### Debye temperature across crystals that contain boron: locating a match

Here 13 crystals that contain boron are searched for a Debye temperature of 946 K, within 30 K. PBEsol runs in VASP take them one after another. For each candidate, earlier calculations have already given the mean nearest-neighbour distance:

```
candidate	structure	mean nearest-neighbour distance (Å)
BP	wurtzite	1.952
Mg3TiB8	P6/mmm	1.989
HfNb3B8	P6/mmm	2.005
TaNbB2	P4/mmm	2.284
BaB6	Pm-3m	1.940
AlB2As3	I-4m2	2.163
B2SeC	I-42d	1.768
AlB5N6	P31m	1.588
Al2BSb3	P3m1	2.474
B3PN2	P3m1	1.620
B4Sb2AsP	P3m1	2.097
ZrVB2	P4/mmm	2.276
AlB4As4N	R3m	1.951
```

For crystals that contain boron, a larger mean nearest-neighbour distance has mostly come with a lower Debye temperature in earlier results, and the choice uses this.

1. Starting with AlB2As3 gives 524 K.
2. To bring the value up, the next candidate has a smaller mean nearest-neighbour distance: B2SeC (1.768 Å). It returns 946 K.

Done in two runs: this crystal is the one that was looked for.